Search among cadmium-doped crystals for a target change in volume per atom

A change in volume per atom of 0.43 %, within 0.09 %, is looked for among 14 cadmium-doped crystals. Candidates are calculated singly with SevenNet-0 in SevenNet 0.13.0. For reference, distance to the site's neighbours is listed below for all candidates, taken from calculations made earlier.

```json
[
  {"candidate": "SrAl2GaAs", "crystal structure": "P3m1", "defect": "Cd-doped, cell of 30 atoms", "mean distance to neighbours (Å)": 2.7034},
  {"candidate": "AlCu3", "crystal structure": "Cu3Au type", "defect": "Cd-doped, cell of 32 atoms", "mean distance to neighbours (Å)": 2.7052},
  {"candidate": "TaNbAl2O8", "crystal structure": "Cm", "defect": "Cd-doped, cell of 36 atoms", "mean distance to neighbours (Å)": 2.2340},
  {"candidate": "GaInSbAs", "crystal structure": "R3m", "defect": "Cd-doped, cell of 28 atoms", "mean distance to neighbours (Å)": 2.7178},
  {"candidate": "KAlTeSe", "crystal structure": "Fmmm", "defect": "Cd-doped, cell of 32 atoms", "mean distance to neighbours (Å)": 2.7774},
  {"candidate": "Sc2AlGaIn2N6", "crystal structure": "Pmm2", "defect": "Cd-doped, cell of 24 atoms", "mean distance to neighbours (Å)": 2.3750},
  {"candidate": "Ca3InO", "crystal structure": "Pm-3m", "defect": "Cd-doped, cell of 35 atoms", "mean distance to neighbours (Å)": 2.8468},
  {"candidate": "Au", "crystal structure": "I4/mmm", "defect": "Cd-doped, cell of 36 atoms", "mean distance to neighbours (Å)": 2.9698},
  {"candidate": "AlIn2Sb2As", "crystal structure": "P3m1", "defect": "Cd-doped, cell of 24 atoms", "mean distance to neighbours (Å)": 2.7804},
  {"candidate": "Sc2GaInN4", "crystal structure": "I4/mmm", "defect": "Cd-doped, cell of 32 atoms", "mean distance to neighbours (Å)": 2.3772},
  {"candidate": "Li5Tl2", "crystal structure": "R-3m", "defect": "Cd-doped, cell of 28 atoms", "mean distance to neighbours (Å)": 3.0903},
  {"candidate": "Al3Pt2", "crystal structure": "P-3m1", "defect": "Cd-doped, −0.8% biaxial strain in the (0001) plane, cell of 45 atoms", "mean distance to neighbours (Å)": 2.9169},
  {"candidate": "AlAgS2", "crystal structure": "P3m1", "defect": "Cd-doped, cell of 36 atoms", "mean distance to neighbours (Å)": 2.6621},
  {"candidate": "Mg6AlSn", "crystal structure": "P-6m2", "defect": "Cd-doped, cell of 24 atoms", "mean distance to neighbours (Å)": 3.1394}
]
```

Earlier results for cadmium-doped crystals show that those with a larger distance to the site's neighbours mostly have a smaller change in volume per atom. This was used to guide the choice of candidates. First, Cd-doped AlCu3 is tried, giving 2.13 %. With the result above the target, Cd-doped Li5Tl2 is calculated next, as its distance to the site's neighbours of 3.0903 Å is larger. This yields -0.72 %. Fitting a straight line to the last two results gives a distance to the site's neighbours of about 2.9349 Å. So Cd-doped Al3Pt2 is next, at 2.9169 Å. Its result is 1.02 %. Following a straight line through the last two results, a distance to the site's neighbours of about 2.9757 Å should fit. Cd-doped Au, with 2.9698 Å, is the nearest remaining and gives 0.47 %. Since the result lies within the tolerance of the target, the search among the crystals is ended here, after four runs.